# TlMo3Te3 (P6_3/m): solving for the thickness of a film with (0001) faces that yields a given mean nearest-neighbour distance

Goal of this workflow: a mean nearest-neighbour distance of 2.825 Å (within 0.003 Å) for TlMo3Te3 (P6_3/m), reached by adjusting the thickness of a film with (0001) faces. Each run is a SevenNet-l3i5 calculation in SevenNet 0.13.0. You can choose from 4.6, 6.9, 9.2 and 11.5 Å. Other settings cannot be run.

We start at 9.2 Å and get 2.838 Å.

That is too high, and one run does not tell us which way to go, so we try 11.5 Å next. It gives 2.847 Å.

That moved away from the target. We go the other way, to 6.9 Å, and get 2.825 Å.

This is within the tolerance of the target, so the search stops here.